The maximum zone-centre phonon frequency without LO shift of crystals that contain phosphorus and the search for a match

Among 12 crystals that contain phosphorus, we seek one whose maximum zone-centre phonon frequency without LO shift is 447 cm⁻¹, within 20 cm⁻¹. Calculations with PET-OMat-S in UPET 0.3.1 check the candidates one at a time.

The volume per atom of every candidate is already known from earlier calculations. Here they are.

```
candidate   structure  volume per atom (Å³)
GaInBP3          P3m1                  19.4
In5BSbAs4P         Pm                  27.1
AlGaSbP3         P3m1                  24.0
AlIn2As2P          Cm                  26.3
TaNb2P3            Cm                  16.1
Cs2SnPCl        P-6m2                  43.1
Al3BP2N2           Pm                  13.3
Al2Ga3InP6      P-4m2                  21.7
Ga8SbAs2P5        R3m                  22.6
WP2O8            Pnnm                  14.1
AlInAsP           R3m                  24.9
In7As3P4          R3m                  27.8
```

Earlier results for crystals that contain phosphorus show a pattern. Those with a larger volume per atom mostly have a lower maximum zone-centre phonon frequency without LO shift. This guides the choice of the next candidate.

1. First up is Ga8SbAs2P5, with a maximum zone-centre phonon frequency without LO shift of 361 cm⁻¹.
2. Too low. GaInBP3 has a smaller volume per atom, namely 19.4 Å³, so it comes next. It gives 711 cm⁻¹.
3. A linear estimate points to a volume per atom near 21.8 Å³. The nearest remaining candidate is Al2Ga3InP6, with 21.7 Å³. Its result is 451 cm⁻¹.

This crystal is the one that was sought, and the search stops.